For MgSc2GeO6 (P2_1/c), which pressure gives an effective electron mass of 1.61 mₑ within 0.01 mₑ? Calculations with PBEsol in the unnamed plane-wave code answer this. Runs are possible at 0, 5, 10 and 15 GPa only.

Start at 0 GPa. Result: 1.56 mₑ.
The first run used a setting at the end of the range. Its result was too low. Only settings on one side remain. The next run uses 10 GPa. It gives 1.66 mₑ.
By a straight line through the last two results, the target lies at about 5.0 GPa. Closest setting: 5 GPa. It gives 1.61 mₑ.
1.61 mₑ at 5 GPa is close enough to 1.61 mₑ. The search ends after three runs.

For reference, each run is listed below in sequence.

```
pressure (GPa)  electron mass (mₑ)
0                             1.56
10                            1.66
5                             1.61
```